# Search for the share of Zn replaced by Hg that gives ZnSe (zinc blende) a target density

At which share of Zn replaced by Hg does ZnSe (zinc blende) have a density of 7.63 g/cm³? A deviation of up to 0.10 g/cm³ is accepted. The search uses revPBE+D3 calculations run in SIESTA. The set of accessible settings is limited to 0, 25, 50, 75 and 100 %.

The first setting is 100 %. It yields 8.23 g/cm³. Run 1 used the outermost setting. The value was above the target. Settings past this end do not exist. The search therefore continues inward with 75 %. This run gives 7.67 g/cm³. This lies within the tolerance. The search ends after two runs.